Target: a volume per atom of 11.72 Å³, within 0.09 Å³, among 13 crystals of space group Pmmm that contain platinum. Candidates were calculated one by one with PBEsol in Quantum ESPRESSO 7.5. The mean atomic mass is already known for each candidate:

| candidate | mean atomic mass (u) |
|---|---|
| CoNiPtRu | 103 |
| Fe2CoNi3Pt2 | 92 |
| AlCuAgPt | 98 |
| Co2Ni3Pt3 | 110 |
| FeNi2Pt | 92 |
| CoCu2Pt | 95 |
| TiAlCoPt | 82 |
| MnFePt2 | 125 |
| MnFeCoPt | 91 |
| Tl2Pt10AsP | 176 |
| Mn3Ni7PdPt | 73 |
| AlCoNiPt | 85 |
| MnFe2Ni2Pt3 | 109 |

Among earlier results for crystals of space group Pmmm that contain platinum, those with a higher mean atomic mass mostly have a larger volume per atom, which guides the choice here. For AlCoNiPt, the first candidate, the volume per atom is 12.21 Å³. That is too high, so next is a crystal with a lower mean atomic mass: Mn3Ni7PdPt, at 73 u. It gives 11.66 Å³. This crystal matches the target of 11.72 Å³, and the search stops.